At which share of S replaced by Se does the volume per atom of Bi3SbTe3S3 (Cm) reach 30.641 Å³, within 0.060 Å³? Calculations with PET-MAD-S 1.6+D3(BJ) in UPET 0.3.1 are used to answer this question. Calculations are available only at the following settings: 0, 33.3, 66.7 and 100 %.

The search begins at 66.7 %, where the result is 30.929 Å³. This is too high, and a single run does not show which way to go, so a second run is made at 100 %. It gives 31.393 Å³. The two latest results, joined by a straight line, suggest about 46 %. At 33.3 %, the closest available value, the calculation gives 30.659 Å³. The result falls within the tolerance, which concludes the search.